Target lattice parameter a of SrF2 (fluorite): search over pressure

Sought: the pressure at which SrF2 (fluorite) has a lattice parameter a of 5.5743 Å, within 0.0200 Å. Calculated with PBEsol in GPAW 26.7.0. The available settings are limited to 0, 5, 10, 15 and 20 GPa.

The search starts at 0 GPa, with a result of 5.7645 Å. The value so far is too high. Since pressure usually shortens the lattice parameters, the next run uses 5 GPa, which gives 5.6517 Å. A linear estimate through the last two results gives about 8.4 GPa. Nearest available is 10 GPa: 5.5639 Å. This meets the target within the tolerance. The search ends after three runs.

The table below gives every run in order of execution.

```
pressure (GPa)	a (Å)
0	5.7645
5	5.6517
10	5.5639
```